## Matching a wanted formation energy within crystals of space group P422

The goal is a formation energy of -2.7451 eV/atom, with a tolerance of 0.1000 eV/atom. We go through 8 crystals of space group P422 one at a time and calculate the formation energy with r2SCAN in GPAW 26.7.0. For all candidates, the mean atomic mass is available beforehand, as listed below.

| candidate | mean atomic mass (u) |
|---|---|
| In8Cu2AgAu | 112.5 |
| ZrHfGe2O8 | 45.2 |
| ZrHfTi2O8 | 41.1 |
| TaNbTe8 | 129.5 |
| TaNbS8 | 53.0 |
| TaNbSe8 | 90.6 |
| Ta8B3C | 124.3 |
| Ta8BC3 | 124.5 |

Earlier results for crystals of space group P422 show that those with a higher mean atomic mass mostly have a higher formation energy. This guides the choice of the next candidate.

The first candidate is Ta8B3C, with a formation energy of -0.4794 eV/atom. Since the value is too high, the next choice is TaNbS8, with a lower mean atomic mass of 53.0 u. The calculation returns -0.6736 eV/atom. This is too high, so the next candidate has a lower mean atomic mass: ZrHfTi2O8, at 41.1 u. It gives -3.5096 eV/atom. Joining the last two results by a straight line gives a mean atomic mass of roughly 44.3 u. We take ZrHfGe2O8 (45.2 u), the nearest candidate left, and obtain -2.7673 eV/atom. This crystal matches the target of -2.7451 eV/atom, so no further candidate is needed.